The task is to find the biaxial strain in the (010) plane at which the minimum direct gap of ZnCdO2 (Cm) reaches 0.230 eV, within 0.005 eV, using RPBE calculations in VASP. The crystal structures had been relaxed with PBE before these calculations. Only the settings -2, -1, 0 and +1 % were available for the runs.

The search begins at 0 %, with a result of 0.192 eV. Since the value is below the target and a single run gives no direction, a second run follows at -2 %, giving 0.247 eV. From a linear estimate through the last two runs, the target lies near -1.4 %, so the next run is at -1 %, the closest setting available. It gives 0.231 eV. This is within the tolerance, and the search ends after three runs.